### Identifying a crystal of suitable maximum zone-centre phonon frequency without LO shift among crystals that contain ruthenium

The search covers 10 crystals that contain ruthenium and seeks a maximum zone-centre phonon frequency without LO shift of 178.93 cm⁻¹, within 10.00 cm⁻¹. The maximum zone-centre phonon frequency without LO shift of each candidate is calculated separately with LDA in GPAW. The table below lists each candidate together with its mean atomic mass, which is known beforehand.

| candidate | structure | mean atomic mass (u) |
|---|---|---|
| RuO2 | rutile | 44.4 |
| NbRuSb | half-Heusler | 105.2 |
| IrRu | P4/mmm | 146.6 |
| Ti2CuRu | P4/mmm | 65.1 |
| Al2CuRu | P4/mmm | 54.6 |
| TaRu | CsCl type | 141.0 |
| NiRuSi | half-Heusler | 62.6 |
| RuSi | P2_13 | 64.6 |
| TaNbRuW | F-43m | 139.7 |
| CoRuSi2 | P4/mmm | 54.0 |

Among crystals that contain ruthenium, a higher mean atomic mass mostly goes with a smaller value of maximum zone-centre phonon frequency without LO shift, according to earlier results. The search makes use of this.

The calculation for TaNbRuW, taken first, yields 246.85 cm⁻¹. To bring the value down, the next candidate is IrRu, with a higher mean atomic mass of 146.6 u. Its result is 179.44 cm⁻¹. This crystal matches the target 178.93 cm⁻¹, so the search stops here after two runs.